Among 13 crystals that contain bismuth, I looked for one with an effective electron mass of 0.68 mₑ, within 0.08 mₑ. I calculated the effective electron mass with rVV10 in the unnamed plane-wave code, one candidate at a time.

Earlier calculations give the minimum direct gap for all candidates. I list them below.

```json
[
  {"candidate": "BiSbTeSe2 (R3m)", "minimum direct gap (eV)": 0.30},
  {"candidate": "TaPb2BiO6 (Pmm2)", "minimum direct gap (eV)": 1.53},
  {"candidate": "Bi2SeO5 (Aem2)", "minimum direct gap (eV)": 2.72},
  {"candidate": "NbSn2BiO6 (Pmm2)", "minimum direct gap (eV)": 1.68},
  {"candidate": "BiTeBr (Pnma)", "minimum direct gap (eV)": 1.15},
  {"candidate": "Ca2NbBiO6 (Pmm2)", "minimum direct gap (eV)": 1.92},
  {"candidate": "GeBiSbTe4 (R-3m)", "minimum direct gap (eV)": 0.39},
  {"candidate": "SiBiTe3 (R-3)", "minimum direct gap (eV)": 0.45},
  {"candidate": "BiSBr (Pnma)", "minimum direct gap (eV)": 1.82},
  {"candidate": "GeSnBi4Te8 (P-1)", "minimum direct gap (eV)": 0.41},
  {"candidate": "Ca2TaBiO6 (Pmm2)", "minimum direct gap (eV)": 1.99},
  {"candidate": "GeSnBi4S8 (C2/m)", "minimum direct gap (eV)": 0.58},
  {"candidate": "Y2Bi2Te3S3 (Pm)", "minimum direct gap (eV)": 0.58}
]
```

I chose candidates using a trend from earlier results for crystals that contain bismuth. Within this group, a larger minimum direct gap is mostly accompanied by a larger effective electron mass.

First I calculated Ca2NbBiO6 and got 2.06 mₑ.

Too high. I picked GeBiSbTe4 next, with a smaller minimum direct gap of 0.39 eV, and obtained 0.13 mₑ.

The result was below the target, so the next run was BiTeBr, with its larger minimum direct gap of 1.15 eV. It gave 0.25 mₑ.

The value lies below the target, so I went on to NbSn2BiO6, whose minimum direct gap is larger (1.68 eV). It gave 0.60 mₑ.

Since this result is within the tolerance, I stopped here. This is the crystal the search was for.